Calculations with SevenNet at the SevenNet-l3i5 level were carried out candidate by candidate to find which of 12 crystals of space group Cm that contain nitrogen has a maximum zone-centre phonon frequency without LO shift of 606 cm⁻¹ within 6 cm⁻¹. The volume per atom of each candidate is known from earlier calculations and is listed in the following table.

```json
[
  {"candidate": "In8PN7", "volume per atom (Å³)": 17.166},
  {"candidate": "AlGa5AsN5", "volume per atom (Å³)": 13.121},
  {"candidate": "Al2In4As3N3", "volume per atom (Å³)": 19.813},
  {"candidate": "Cr3WMo2N6", "volume per atom (Å³)": 9.263},
  {"candidate": "AlIn5N6", "volume per atom (Å³)": 15.096},
  {"candidate": "AlGa3In2N6", "volume per atom (Å³)": 12.914},
  {"candidate": "Hf3Nb4C3N4", "volume per atom (Å³)": 11.613},
  {"candidate": "TiTa2CN2", "volume per atom (Å³)": 11.471},
  {"candidate": "GaIn5N6", "volume per atom (Å³)": 15.339},
  {"candidate": "AlGa5N6", "volume per atom (Å³)": 11.556},
  {"candidate": "TaNb2CN2", "volume per atom (Å³)": 11.244},
  {"candidate": "Al4GaInN6", "volume per atom (Å³)": 11.615}
]
```

For crystals of space group Cm that contain nitrogen, earlier results indicate that the maximum zone-centre phonon frequency without LO shift is mostly lower where the volume per atom is larger. We use this to guide the choice.

We began with TiTa2CN2, whose maximum zone-centre phonon frequency without LO shift comes out as 724 cm⁻¹. With the result above the target, we turned to In8PN7, whose volume per atom of 17.166 Å³ is larger, and found 532 cm⁻¹. On a linear estimate, the target should be met at a volume per atom near 14.971 Å³. AlIn5N6, with a volume per atom of 15.096 Å³, is the nearest of the remaining crystals and gives 605 cm⁻¹. This crystal is therefore the one that was looked for, and the search ends after three runs.